### Finding the biaxial strain in the (0001) plane that gives Si (P6_3/mmc) a target density

We look for the biaxial strain in the (0001) plane at which Si (P6_3/mmc) has a density of 2.262 g/cm³, within 0.007 g/cm³, using r2SCAN calculations in the unnamed code. Calculations are available only at the following settings: 0, +1.2, +2.4 and +3.6 %.

The search begins at 0 %, with a result of 2.313 g/cm³.

So far the result is too high. It is known that stretching a crystal usually lowers its density. The search therefore continues with +2.4 % and obtains 2.221 g/cm³.

From the last two runs, a linear estimate gives about +1.3 %. The closest available setting, +1.2 %, yields 2.266 g/cm³.

This lies within the tolerance of the target, so the search ends after three runs.